**Finding a match for a specified mean nearest-neighbour distance among crystals that contain zirconium**

The goal was to identify which of 11 crystals that contain zirconium has a mean nearest-neighbour distance of 2.8089 Å to within 0.0200 Å. For this purpose, the mean nearest-neighbour distance was calculated with PET-OMAD-S in UPET, one candidate after another. The table below gives the known mean atomic mass for every candidate.

| candidate | structure | mean atomic mass (u) |
|---|---|---|
| ZrOs | CsCl type | 140.7 |
| Zr3Si3P8 | P-6 | 43.3 |
| ZrTiN | Pmn2_1 | 51.0 |
| Zr2HfTiSi3Ge | Pm | 70.7 |
| Zr3Ti2VC6 | C2/m | 41.0 |
| Zr3TiC4 | Pm-3m | 46.2 |
| ZrSi2GeO8 | C2/m | 29.0 |
| ZrHfN2 | C2/m | 74.4 |
| ZrNb3Mo2N6 | P3m1 | 53.8 |
| ZrHfS4 | P2_1/m | 66.3 |
| ZrHfSe4 | P2_1/m | 97.6 |

Earlier results for crystals that contain zirconium link a higher mean atomic mass to a larger mean nearest-neighbour distance in most cases, and this tendency served as a guide in choosing among them.

1. We began with Zr3TiC4, for which the calculation yields 2.2949 Å.
2. The value falls short of the target, and we therefore selected ZrHfSe4, whose mean atomic mass of 97.6 u is higher. Its calculation gives 2.5790 Å.
3. A straight line through the last two results puts the target at a mean atomic mass of about 139.2 u. Of those left, ZrOs comes nearest (140.7 u), and it gives 2.8128 Å.

Its value matches the target of 2.8089 Å within the tolerance, so this is the crystal that was sought.